## Searching crystals that contain samarium for a target net spin moment per atom

Among 10 crystals that contain samarium, one with a net spin moment per atom of 0.87 μB, within 0.10 μB, is sought. Candidates are calculated one at a time with PBE in VASP. From earlier calculations, the density of states near the Fermi level of every candidate is already known.

| candidate | structure | DOS within 0.2 eV of the Fermi level (states/eV per atom) |
|---|---|---|
| SmGa3Pt | I-4m2 | 1.869 |
| SmGa3Pd | I-4m2 | 1.909 |
| LaSm | R-3m | 4.414 |
| SmGa3Cu | I-4m2 | 1.797 |
| SmSbTe | P4/nmm | 2.474 |
| SmLuIn2 | Heusler | 2.403 |
| LaSmCrGa6 | F-43m | 1.256 |
| SmCuBiO4 | I4mm | 0.729 |
| SmB5P | P4mm | 1.082 |
| Sm3InN | Pm-3m | 3.956 |

For crystals that contain samarium, earlier results show that the net spin moment per atom is mostly larger when the density of states near the Fermi level is higher, so the next candidate is chosen with that in mind. The first candidate is SmGa3Cu, and its net spin moment per atom comes out as 1.16 μB. The result is too high. Next is LaSmCrGa6, whose density of states near the Fermi level is lower at 1.256 states/eV per atom, and it gives 0.82 μB. It is therefore the crystal that was sought, and no further candidates need checking.